## Identifying one of the crystals of four elements with a specified longitudinal speed of sound

Among 9 crystals of four elements, a crystal with a longitudinal speed of sound of 3.0 km/s is sought, within a tolerance of 0.1 km/s. Each candidate is calculated in turn, with SevenNet-0 in SevenNet 0.13.0. The candidates and their mean nearest-neighbour distance, as obtained in earlier calculations, are as follows.

```
candidate    structure  mean nearest-neighbour distance (Å)
Al8NiCuIr2        C222                                2.538
GeSnSeS3          Ima2                                2.499
AlIn3Tl2Sb6       C222                                2.821
LaYNb2O8            C2                                1.988
KZr2AlO6          Amm2                                1.984
Ga3InSbAs3        Amm2                                2.535
LiMg2Co3O8         R3m                                1.918
NiPd2PtSi4          Pm                                2.402
Li8TiGeO8         Amm2                                1.884
```

The choice is guided by a trend seen in earlier results for crystals of four elements: where the mean nearest-neighbour distance is larger, the longitudinal speed of sound is mostly lower. For Ga3InSbAs3, the first candidate, the calculation gave 3.8 km/s. As the value is too high, the search moved to a larger mean nearest-neighbour distance, choosing AlIn3Tl2Sb6 (2.821 Å). The calculation gave 3.0 km/s. This identifies the crystal in question, and no further candidates were examined.